Exercise: screening crystals of two elements for a chosen band gap

In this exercise I search 11 crystals of two elements for a band gap of 2.1 eV, within 0.2 eV, calculating one candidate at a time with HISS in the unnamed plane-wave code. I took crystal structures that had already been relaxed with HSE06.

For each candidate I already have the mean atomic mass, shown in the table below.

```
candidate	mean atomic mass (u)
Sn2Te5 (C2/m)	125.06
CdSe (P6_222)	95.69
CaF2 (fluorite)	26.02
GeO2 (P4_12_12)	34.88
CaO2 (C2/c)	24.03
SiSe2 (C222_1)	62.01
Pb3O4 (Pbam)	97.94
ZnSe (P6_222)	72.18
HfO2 (Pca2_1)	70.16
ZrO2 (P2_1/c)	41.07
SrS3 (Aea2)	45.95
```

For crystals of two elements, a higher mean atomic mass has mostly gone with a smaller band gap in earlier results, and this guides my choice.

1. The first candidate is CaO2, and its band gap comes out as 6.6 eV.
2. This is too high, so I take a crystal with a higher mean atomic mass next: ZnSe, whose mean atomic mass is 72.18 u. It gives 2.1 eV.

This is the crystal I was looking for, so the search ends after two runs.